The task is to find the biaxial strain in the (001) plane at which the density of TiAlAs (Fdd2) reaches 4.83 g/cm³, within 0.01 g/cm³. Each run is a PBE calculation in SIESTA 5.4.2. The workflow accepts 0, +1.2, +2.4 and +3.6 % as settings and no others.

The search starts at +1.2 %, where the result is 5.03 g/cm³. +3.6 % is chosen next because the value is too high and stretching a crystal usually lowers its density. The calculation returns 4.83 g/cm³. This value is close enough to the target, and the search stops here.